Bi2Te3 (R-3m): pressure needed for a chosen density

For Bi2Te3 (R-3m), the pressure is varied until the density is 8.22 g/cm³ within 0.02 g/cm³. Each run is a PBEsol calculation in SIESTA. The settings open to us are limited to 0, 1, 2 and 3 GPa.

First run at 0 GPa gives 8.08 g/cm³.

Next run: 1 GPa, chosen because the value is too low and pressure raises the density. It gives 8.21 g/cm³.

Target reached within the tolerance after two runs, so no further runs are needed.